Using VASP 6.6.1 with PBEsol, runs at several values of the share of Bi replaced by Sb are made until the band gap of YBi2BrO4 (P4/mmm) is within 0.03 eV of 0.63 eV. Runs are available only at the following settings: 0, 25, 50, 75 and 100 %.

The first run, at 50 %, gives 0.82 eV. The value is above the target, and a single run cannot tell the direction. A second run at 75 % gives 0.61 eV. This is close enough to 0.63 eV, so no further runs are needed. To hit 0.63 eV exactly, interpolation between the runs gives a setting of about 72.6 %.